For BaSnO3 (cubic perovskite), we search for the shear strain between [001] and [110] that brings the minimum direct gap to 0.933 eV, allowing a deviation of 0.006 eV. All runs use PBE in VASP. Only the following settings are available for runs: 0, +1.2, +2.4 and +3.6 %.

The first run, at +3.6 %, gives 0.816 eV. An initial calculation at the limit of the range gave a value below the target. Only settings in one direction are therefore left, and +1.2 % follows with 0.899 eV. Drawing a straight line through the last two results, we expect the target near +0.2 %. We run at 0 %, the closest setting available, and obtain 0.935 eV. This result is close enough to the target of 0.933 eV, and we stop here after three runs.